## Crystals of space group Pmma screened by maximum zone-centre phonon frequency without LO shift

This search goes through 10 crystals of space group Pmma to find a maximum zone-centre phonon frequency without LO shift of 196 cm⁻¹, within 20 cm⁻¹. One candidate is calculated at a time, using HSE06 in the unnamed plane-wave code.

The table below gives the volume per atom of every candidate, taken from earlier calculations.

\begin{tabular}{lr}
\hline
candidate & volume per atom (Å³) \\
\hline
TaVB4 & 8.41 \\
IrMo & 14.49 \\
TaMoN2 & 10.15 \\
TiIr & 14.94 \\
PtMo & 14.90 \\
RuMo & 14.30 \\
ZrTaN2 & 11.11 \\
NiW & 12.97 \\
VPt & 13.81 \\
NiMo & 12.72 \\
\hline
\end{tabular}

Among crystals of space group Pmma, a larger volume per atom mostly goes with a lower maximum zone-centre phonon frequency without LO shift, according to earlier results. The search uses this as a guide.

First comes NiMo, with a maximum zone-centre phonon frequency without LO shift of 253 cm⁻¹. The result is above the target. A crystal with a larger volume per atom is next, NiW at 12.97 Å³, and it gives 249 cm⁻¹. That is too high, so the next candidate has a larger volume per atom: VPt, with 13.81 Å³. It gives 253 cm⁻¹. The rule of thumb fails for VPt, whose result moved away from the target. The volume per atom is only part of the picture. The search goes on. Since the value is too high, RuMo is chosen next for its larger volume per atom, 14.30 Å³. It gives 206 cm⁻¹. The result meets the target value 196 cm⁻¹. This crystal is the one sought, found after four runs.